### Searching crystals that contain iodine for a chosen elastic constant C33

We want to find, among 12 crystals that contain iodine, a crystal whose elastic constant C33 is 23.4 GPa, allowing 1.0 GPa. The elastic constant C33 is calculated for one candidate after another with PBE in GPAW. The following table lists the volume per atom for each candidate, taken from earlier calculations.

```
candidate            volume per atom (Å³)
CsNaHI (P4mm)                       38.07
RbNaHI (P4mm)                       35.07
Sr2TlAsI2 (P-6m2)                   39.03
KNaHI (P4mm)                        32.61
CsRb3I2Br2 (I4/mmm)                 50.51
K2IBr (P4/mmm)                      36.72
Cs3IBr2 (P-6m2)                     53.62
NaCuI2 (P4/mmm)                     28.48
Sc2PI3 (P4/mmm)                     30.30
CsInI2 (P-3m1)                      51.63
Na3ICl2 (P-3m1)                     26.69
CsRbI2 (R-3m)                       56.35
```

Among crystals that contain iodine, a larger volume per atom has mostly gone with a lower elastic constant C33 in earlier results. We use this to decide which candidate to try.

1. The first candidate is NaCuI2, and its elastic constant C33 comes out as 41.0 GPa.
2. The result exceeds the target. Next comes RbNaHI, with a larger volume per atom of 35.07 Å³, and it gives 24.6 GPa.
3. If we draw a straight line through the last two results, the target falls at a volume per atom of roughly 35.55 Å³. The closest candidate left is K2IBr, at 36.72 Å³, which yields 35.2 GPa.
4. The result for K2IBr went against the rule of thumb, away from the target. This shows the volume per atom is not the whole story, and the search continues. We are above the target, so we move to a larger volume per atom and take Sr2TlAsI2 (39.03 Å³). The result is 44.5 GPa.
5. Sr2TlAsI2 did not behave as the rule of thumb predicts, since its result moved away from the target. So the volume per atom is not everything, and we continue. Since the value is too high, we pick a candidate with a larger volume per atom. That is CsRb3I2Br2, at 50.51 Å³, which yields 24.0 GPa.

With this crystal the target of 23.4 GPa is met, and the search ends after five runs.